For ZnCd3Te2Se2 (Cm) I wanted the strain along [001] under uniaxial stress at which the volume per atom reaches 30.868 Å³, within 0.020 Å³. I searched for it with PBE calculations in VASP. The settings are limited to -3, -2, -1 and 0 %, so any run has to use one of them.

The search began at 0 %, with a result of 31.132 Å³. The current value is too high. Stretching a crystal usually gives it more volume, so I chose -2 % as the next setting. It gave 30.919 Å³.

The value moved the right way, not far enough. At -3 %, further on, I got 30.811 Å³. This search ended without a match. -3 % and -2 % are next to each other among the available settings, and their results enclose 30.868 Å³, yet both fall outside the tolerance. I record -2 % as the closest, with 30.919 Å³. Interpolating linearly between them puts the target at about -2.5 %.

All runs mentioned so far are listed below in the order in which they were run.

```
strain (%)  volume per atom (Å³)
0                         31.132
-2                        30.919
-3                        30.811
```